It is to be determined at which biaxial strain in its plane the mean nearest-neighbour distance of GaInSe2 (single layer) is 2.548 Å, with a tolerance of 0.001 Å. r2SCAN calculations in VASP 6.6.1 are used for this. The runs are limited to -1.5, -0.75, 0, +0.75 and +1.5 %, and no other settings can be calculated.

A first run was made at 0 %, giving 2.563 Å.

With the value so far being too high, the search is moved towards -0.75 %, because stretching a crystal usually moves its atoms apart. This run gives 2.555 Å.

Drawing a straight line through the last two results gives about -1.41 % for the target. At -1.5 %, the nearest setting available, 2.548 Å was found.

The value is accepted, since it falls within the tolerance of the target. The search ends after three runs.